Which of 14 crystals of four elements has a minimum direct gap of 0.8 eV, within 0.1 eV? Candidates are calculated one at a time with HSE06 using VASP 6.6.1. Before these calculations, all structures had been relaxed with PBE.

Below is the mean atomic mass of each candidate, known before the search.

```
candidate            mean atomic mass (u)
Al3Ga3WO12 (R3)                      35.0
ZnHgTeSe (P3m1)                     118.1
LuGa2InO6 (Cm)                       52.5
LuInCu2O4 (P-3m1)                    60.1
K2SnPbCl6 (P4/mmm)                   61.7
BaSc2HfO6 (R32)                      50.2
ZrHf2TiO8 (P-4m2)                    52.0
ZnCdHgSe3 (P3m1)                    102.5
La2ScAlO6 (P4/mmm)                   44.6
Zn2Cd2SeS3 (Pm)                      66.3
SrCa2Zr3O9 (P4/mmm)                  39.0
Na2LaLuS4 (C2/m)                     61.0
CaLa4CdSe8 (I-4)                     95.7
Sc2GeTe2Se2 (Imm2)                   82.2
```

For crystals of four elements, earlier data link mean atomic mass and minimum direct gap in opposite directions. A higher mean atomic mass mostly comes with a smaller minimum direct gap. The search follows this link.

The first candidate is Zn2Cd2SeS3. Its minimum direct gap comes out as 2.0 eV. The result is above the target. The next candidate should have a higher mean atomic mass. That is Sc2GeTe2Se2, at 82.2 u, which gives 1.1 eV. The last two results, joined by a straight line, suggest a mean atomic mass of about 87.5 u. CaLa4CdSe8 is nearest among those left, at 95.7 u. It gives 2.2 eV. This goes against the rule of thumb. CaLa4CdSe8 moved the result away from the target. Factors other than the mean atomic mass play a part. Since the value exceeded the target, ZnHgTeSe was chosen for its higher mean atomic mass of 118.1 u. Its result was 0.5 eV. This lies below the target. Next is ZnCdHgSe3, whose mean atomic mass is lower, at 102.5 u. Its result is 0.8 eV. This crystal meets the target. No further candidates were checked.